We search 14 crystals of space group R3 for a band gap of 2.053 eV, allowing 0.200 eV either way. One candidate at a time, the band gap is calculated with PBE0@PBE in GPAW 26.7.0. The atomic positions and cell shapes were relaxed in advance, using PBEsol.

The table below lists the mean atomic mass of each candidate, which is already known.

| candidate | mean atomic mass (u) |
|---|---|
| Zn3SeS2 | 56.5 |
| ZrCdAu6Se6 | 132.8 |
| Li2TaSbO6 | 41.3 |
| MgCdSn2O6 | 47.0 |
| Hf3Si3N8 | 52.3 |
| KLiTa2S6 | 60.0 |
| Mg2SiSnO6 | 29.1 |
| TaNbAg2O6 | 58.6 |
| In2GeSnO6 | 51.7 |
| KLiTa2O6 | 50.4 |
| AlIn3O6 | 46.7 |
| AlGaIn2S6 | 51.9 |
| Al3GaSe6 | 62.4 |
| ZrCdAu6Se3S3 | 122.8 |

Earlier results show that, for crystals of space group R3, the band gap is mostly smaller where the mean atomic mass is higher. This is the rule we use to pick candidates.

Starting with AlIn3O6, we find a band gap of 4.050 eV. We are too high, which points to a crystal with a higher mean atomic mass. With 62.4 u, Al3GaSe6 fits, and it gives 2.131 eV. This crystal matches the target of 2.053 eV, so the search ends after two runs.